Which of 13 indium-doped crystals comes to a change in volume per atom of −0.639 %, within 0.100 %, is found by calculating the candidates one after another with PBE in VASP. The starting point is the distance to the site's neighbours of each candidate, which earlier calculations have already supplied:

```
candidate,crystal structure,defect,mean distance to neighbours (Å)
GaAlP2,P3m1,"In-doped, cell of 36 atoms",2.53
GaN,wurtzite,"In-doped, cell of 36 atoms",2.13
SiGe,Pmma,"In-doped, cell of 32 atoms",2.58
Si,diamond,"In-doped, cell of 32 atoms",2.55
SiPbB2O6,R-3,"In-doped, cell of 40 atoms",2.54
Zn2GeSnO6,R3,"In-doped, cell of 40 atoms",2.16
Ge3N4,I-43d,"In-doped, cell of 28 atoms",2.10
TiN,rock salt,"In-doped, cell of 32 atoms",2.21
Al2GaN3,Pm,"In-doped, cell of 24 atoms",2.11
Si4Ge,Imma,"In-doped, cell of 30 atoms",2.56
Ba2ZrHfO6,P4/mmm,"In-doped, cell of 40 atoms",2.18
Si4Ge3C,P-43m,"In-doped, cell of 32 atoms",2.30
PbTe,rock salt,"In-doped, cell of 32 atoms",3.23
```

Previous results for indium-doped crystals point to a pattern. Those with a larger distance to the site's neighbours tend to have a smaller change in volume per atom, and this pattern steers the search.

Starting with In-doped SiGe, we find a change in volume per atom of 2.008 %. The result is above the target. Turning to a crystal with a larger distance to the site's neighbours, we pick In-doped PbTe (3.23 Å) and get −0.604 %. With this, the target of −0.639 % is met within the tolerance, and the search among the crystals is over.